# Maximum zone-centre phonon frequency without LO shift across crystals of four elements: locating a target value

The question is which of 13 crystals of four elements has a maximum zone-centre phonon frequency without LO shift of 221.0 cm⁻¹, within 20.0 cm⁻¹. The maximum zone-centre phonon frequency without LO shift is calculated with SevenNet-0 in SevenNet, one candidate at a time. Values of the bulk modulus, known from earlier calculations, are given for each candidate in the table below.

| candidate | structure | bulk modulus (GPa) |
|---|---|---|
| ZrTaVN3 | P-6 | 240 |
| ZrHfCu6B | P4mm | 137 |
| Zn2Al3InO8 | R-3m | 168 |
| BaZnNF | P4/nmm | 63 |
| La4InSi4Sn | P4/m | 60 |
| TiWSi2Ge2 | F222 | 168 |
| MnFeCo5Pt | Pmmm | 163 |
| Nb2VCN2 | P-3m1 | 301 |
| Zr2SnPbO6 | P4/mmm | 161 |
| Hf6TaNbC8 | C2/m | 265 |
| YAgTeO | R3m | 44 |
| Al2NiCuPt | P3m1 | 140 |
| HfSi2SnO8 | I-4m2 | 202 |

Earlier results show a trend among crystals of four elements: the bulk modulus and the maximum zone-centre phonon frequency without LO shift mostly rise together, so a higher bulk modulus points to a higher maximum zone-centre phonon frequency without LO shift. The candidates are chosen accordingly. The first candidate is Zr2SnPbO6, with a maximum zone-centre phonon frequency without LO shift of 738.5 cm⁻¹. Since the result exceeds the target, the next choice is YAgTeO, whose bulk modulus of 44 GPa is lower. It yields 217.2 cm⁻¹. This is the crystal that matches 221.0 cm⁻¹, found after two runs.